### Locating the pressure that gives SiAsCl (Ima2) a chosen lattice parameter c

This brief seeks the pressure that brings the lattice parameter c of SiAsCl (Ima2) to 5.780 Å within 0.010 Å, using PBE+D3(BJ) in VASP. Runs can be performed only at 0, 0.5, 1 and 1.5 GPa.

At 0 GPa, the first result is 5.873 Å.

0.5 GPa is chosen next because the value is too high and pressure usually shortens the lattice parameters. It gives 5.778 Å.

The result is close enough to the target, and no further runs are needed.

Interpolation between the runs puts exactly 5.780 Å at about 0.489 GPa.